# Searching over share of Ge replaced by Si for a target volume per atom in PdPtGe2 (Pmc2_1)

Here we search for one setting. What share of Ge replaced by Si brings the volume per atom of PdPtGe2 (Pmc2_1) to 15.866 Å³? We accept any result within 0.070 Å³. The runs use SIESTA with LDA. Our choice is limited to 0, 25, 50, 75 and 100 %. Any other setting is outside what we can compute.

We start at 75 %. The result is 14.890 Å³. We are too low, and one point says nothing about the slope. Next we run at 100 %, and get 14.562 Å³. A linear estimate gives about 1 %. We pick 0 %, the closest available setting. The run gives 15.863 Å³. That meets the target of 15.866 Å³. The answer is 0 %, with 15.863 Å³. It took three runs.

Here is the full list of runs. The order is the order of calculation.

\begin{tabular}{lr}
\hline
share replaced (\%) & volume per atom (Å³) \\
\hline
75 & 14.890 \\
100 & 14.562 \\
0 & 15.863 \\
\hline
\end{tabular}